## AlAgSeS (R3m): strain normal to the plane as a function of biaxial strain in the (0001) plane

The question addressed was at what biaxial strain in the (0001) plane the strain normal to the plane of AlAgSeS (R3m) would be 1.46 %, with a tolerance of 0.30 %. It was answered by a series of PBEsol calculations in the unnamed plane-wave code. Runs were possible only at the following settings: -3, -1.5, +1.5 and +3 %.

The search began at -3 %, where the result was 3.27 %. The current value was too high, and because a crystal that is stretched in a plane usually gets thinner across it, the search turned to the side this implied. At +1.5 % the result was -1.46 %.

A linear estimate from the last two runs placed the target near -1.3 %. The run was made at the closest available setting, -1.5 %, and gave 1.56 %. This met the target of 1.46 % within the tolerance, and no further runs were made.